At what biaxial strain in the (100) plane does the minimum direct gap of AlAgTe2 (I-42d) reach 1.15 eV, within 0.01 eV? We answer this with calculations using PBEsol in GPAW 26.7.0. Only the following settings are available for runs: -3, -1.5, 0, +1.5 and +3 %.

Starting at 0 %, we find 1.10 eV. The value is below the target. With only one run we do not yet know the direction, so we try +3 % and obtain 0.99 eV. From a straight line through the last two points we estimate −1.4 %. The closest setting available is −1.5 %, giving 1.13 eV. Not far enough yet. The next setting along the same direction is −3 %, and it gives 1.15 eV. That is within the tolerance, and the search is complete.

The table below lists every run described above, in the order in which it was carried out.

| strain (%) | minimum direct gap (eV) |
|---|---|
| 0 | 1.10 |
| 3 | 0.99 |
| −1.5 | 1.13 |
| −3 | 1.15 |